The aim is to find which of 12 copper-doped crystals that contain magnesium has a change in volume per atom of -2.5 %, to within 0.1 %. The change in volume per atom is calculated for one candidate at a time with PBEsol in VASP. Earlier calculations give the following values of distance to the site's neighbours for the candidates.

\begin{tabular}{lrrr}
\hline
candidate & crystal structure & defect & mean distance to neighbours (Å) \\
\hline
Mg3Se2S & Imm2 & Cu-doped, cell of 30 atoms & 2.38 \\
CaMgS2 & R-3m & Cu-doped, cell of 28 atoms & 2.57 \\
Mg & fcc & Cu-doped, cell of 27 atoms & 3.06 \\
NaMgSb & P4/nmm & Cu-doped, cell of 24 atoms & 3.15 \\
MgGaAu & P-62m & Cu-doped, cell of 27 atoms & 2.65 \\
Mg2Zn4Se3S3 & P3m1 & Cu-doped, cell of 36 atoms & 2.33 \\
MgMnTeSe & Cm & Cu-doped, cell of 32 atoms & 2.60 \\
Li11Mg & P-6m2 & Cu-doped, cell of 48 atoms & 2.91 \\
Mg2SiO4 & Imma & Cu-doped, cell of 28 atoms & 2.09 \\
Mg3InAg4 & R-3m & Cu-doped, cell of 32 atoms & 3.00 \\
Ba2MgWO6 & Fm-3m & Cu-doped, cell of 40 atoms & 2.10 \\
Mg2ZnO3 & P-6m2 & Cu-doped, cell of 48 atoms & 2.06 \\
\hline
\end{tabular}

In earlier work on copper-doped crystals that contain magnesium, those with a larger distance to the site's neighbours were mostly found to have a smaller change in volume per atom. Candidates are picked with this in mind. Starting with Cu-doped NaMgSb gives a change in volume per atom of -3.1 %. This is too low, so a crystal with a smaller distance to the site's neighbours comes next: Cu-doped Li11Mg, whose distance to the site's neighbours is 2.91 Å. It gives -2.6 %. With this the search is complete after two runs: this is the crystal required.